For KSn2Cl5 (I4/mcm), the pressure is varied until the minimum direct gap reaches 3.060 eV within 0.009 eV, with each run calculated by PBE in VASP. At settings other than 0, 1, 2 and 4 GPa, no runs could be done.

Starting at 0 GPa gives a value of 3.125 eV. With the first run at the limit of the range and its value too high, only the settings on the far side were left to try. 2 GPa came next and gave 3.060 eV. The target is reached at 2 GPa, where the value is 3.060 eV. The search took two runs.